This section looks for a crystal among 14 crystals that contain carbon whose density is 1.120 g/cm³, within 0.100 g/cm³. Candidates are calculated one after another with PBE+D3(BJ) in the unnamed plane-wave code.

Known values of mean atomic mass for all candidates are listed here.

```
candidate	structure	mean atomic mass (u)
H5C3	P-1	5
SiC	wurtzite	20
Be2C	antifluorite	10
CaC4O4	I4_1/amd	17
HCBr3	P6_3	51
HgH4C4N2Cl2	P-1	27
H4CO	P2_12_12_1	5
CaC8	P6/mmm	15
Y2CF2	P-3m1	46
CS2	P4/mmm	25
BH12C3N	R3m	4
HCCl3	Pnma	24
TiC8	P6/mmm	16
H2C2O	P2_1	8
```

The choice of candidates follows a pattern seen in earlier results for crystals that contain carbon: a higher mean atomic mass mostly comes with a higher density. The search begins with CaC8, which gives 2.393 g/cm³. The result exceeds the target. Moving to a lower mean atomic mass, the next candidate is H5C3 (5 u), which gives 1.078 g/cm³. This is the crystal that was looked for, so the search ends here.